### Which pressure gives GeBi2Te4 (R-3m) the wanted maximum zone-centre phonon frequency without LO shift

The aim is to find the pressure at which the maximum zone-centre phonon frequency without LO shift of GeBi2Te4 (R-3m) comes to 163 cm⁻¹, within 1 cm⁻¹, using rVV10 calculations in the unnamed plane-wave code. Calculations can be carried out only at the following settings: 0, 2, 4 and 8 GPa.

At 0 GPa, the first run gives 140 cm⁻¹.

With the first run at the end of the available range and its result too low, all remaining candidates lie on one side. 2 GPa is tried next and gives 146 cm⁻¹.

The last two runs, joined by a straight line, put the target near 7.7 GPa. 8 GPa is the closest available setting and gives 163 cm⁻¹.

The search is complete, since this value is within the tolerance.

The table below gives every run from this study in the order it was carried out.

```
pressure (GPa)  max. phonon at Γ, no LO shift (cm⁻¹)
0                                                140
2                                                146
8                                                163
```